For Ga2SeS2 (Cc), the share of S replaced by Te is sought at which the formation energy comes to -0.4761 eV/atom (within 0.0100 eV/atom). Calculations with PBEsol in GPAW were used for this. Only a fixed set of settings can be used for the runs, namely 0, 25, 50, 75 and 100 %.

The first run, at 25 %, gives -0.5493 eV/atom.

This is too low, and from one run the direction to go is not known, so a second run is made at 50 %. It gives -0.4827 eV/atom.

The result is close enough to the target of -0.4761 eV/atom, and two runs were needed in total.